### Finding a suitable volume per atom among crystals of space group Cmcm

The task is to find, among 12 crystals of space group Cmcm, a crystal whose volume per atom is 12.87 Å³, to within 0.50 Å³. Each candidate is calculated in turn with PBE in VASP. For each candidate we already know the mean atomic mass, as the following table shows.

```
candidate	mean atomic mass (u)
NbCrO4	35
ZrSi2	49
Ga2Tl2Te3Se	126
Dy2MnSi4	70
Dy3Co2Si3	86
Y2TiO5	38
Er3Co2Si3	88
Ca4BiSbO	72
V3Co2Ni2C7	34
Y2HfO5	55
Li2Al	14
Y2ZrO5	44
```

Since earlier results for crystals of space group Cmcm show that a higher mean atomic mass mostly goes with a larger volume per atom, we can use the mean atomic mass to guide the choice.

Our first choice is Y2HfO5, and its volume per atom turns out to be 15.67 Å³.

This is above the target. A lower mean atomic mass should help. Y2TiO5 has a mean atomic mass of 38 u, and its result is 14.78 Å³.

This is too high, so a crystal with a lower mean atomic mass comes next: NbCrO4, with 35 u. It gives 12.93 Å³.

This crystal therefore meets the target, and the search stops after three runs.